Here we have 8 crystals of space group P6_3/m, and we want the one whose mean nearest-neighbour distance is 1.753 Å, within 0.030 Å. We'll compute mean nearest-neighbour distance candidate by candidate with SevenNet-l3i5 in SevenNet 0.13.0. What we do know up front is the mean atomic mass of every candidate:

\begin{tabular}{lr}
\hline
candidate & mean atomic mass (u) \\
\hline
Ta3S4 & 95.87 \\
Si3N4 & 20.04 \\
Ge3N4 & 39.13 \\
Sn3N4 & 58.88 \\
Sb3S4 & 70.50 \\
Ti3Se4 & 65.64 \\
Ba4Ta2O9 & 70.35 \\
TlMo3Te3 & 125.00 \\
\hline
\end{tabular}

Here's a helpful pattern: among crystals of space group P6_3/m, the mean atomic mass and the mean nearest-neighbour distance tend to rise together. A higher mean atomic mass mostly means a larger mean nearest-neighbour distance. We begin with Ba4Ta2O9 and get a mean nearest-neighbour distance of 2.174 Å. Since the result is above the target, we pick Si3N4 with its lower mean atomic mass of 20.04 u. That gives 1.744 Å. So this is the crystal we were looking for.